### Adjusting strain along [100] under uniaxial stress to reach a set transverse strain for Al3B5N8 (Cm)

Calculations with PET-OMat-S in UPET are used to find the strain along [100] under uniaxial stress at which the transverse strain of Al3B5N8 (Cm) equals 0.41 % to within 0.04 %. No settings other than -2, -1, +1 and +2 % can be run.

A first run at +2 % gives a value of -0.39 %.

Status: the value is too low. It is known that a crystal that is stretched in one direction usually shrinks across it. Setting -1 % lies on the side this indicates, and its result is 0.22 %.

By a linear estimate the target lies at about -1.9 %. The nearest setting, -2 %, is run next and gives 0.44 %.

The search ends here, since the result is close enough to the target. Total: three runs.

The runs described above are listed below in the order in which they were carried out.

```
strain (%)  transverse strain (%)
2                           -0.39
-1                           0.22
-2                           0.44
```